# Locating the thickness of a film with (10-10) faces at which MgS (wurtzite) reaches the wanted minimum direct gap

We look for the thickness of a film with (10-10) faces that gives MgS (wurtzite) a minimum direct gap of 3.62 eV, to within 0.02 eV, using LDA in GPAW. The only settings we can calculate are 3.5, 7, 10.5 and 13.9 Å.

At 7 Å the calculation returns 3.25 eV. The result lies below the target. To find out which way to go, we run at 13.9 Å and get 3.15 eV. Wrong direction. The next run at 3.5 Å, on the opposite side, gives 3.63 eV. The value is close enough to 3.62 eV, so the search closes after three runs.